**Tuning the mean nearest-neighbour distance of ZnTe (zinc blende) by strain along [111] under uniaxial stress**

At which strain along [111] under uniaxial stress does the mean nearest-neighbour distance of ZnTe (zinc blende) reach 2.6218 Å, within 0.0007 Å? We answered this with calculations using LDA in SIESTA. The available runs are restricted to -1.6, -0.8, 0, +0.8 and +1.6 %, and intermediate settings were not computed.

Starting at +1.6 %, we obtain 2.6252 Å.

The value so far is too high, and since stretching a crystal usually moves its atoms apart, the next run moved to +0.8 %, which gave 2.6233 Å.

By a linear estimate from the last two results the target lies near +0.17 %, so the next run was at 0 %, the closest available, giving 2.6215 Å.

With this the target of 2.6218 Å is met within the tolerance, and the search is complete.